Calculations with bond-order, run in LAMMPS, can tell us at which biaxial strain in the (001) plane the maximum zone-centre phonon frequency without LO shift of CdSe (zinc blende) comes to 222 cm⁻¹, within a tolerance of 1 cm⁻¹. Only the following settings can be computed: -1, 0, +1 and +2 %.

A first calculation at 0 % yields 226 cm⁻¹.

That is too high, and a single run does not show which way to move, so a second run is made at +2 %. It gives 222 cm⁻¹. This result is within the tolerance, which brings the search to an end.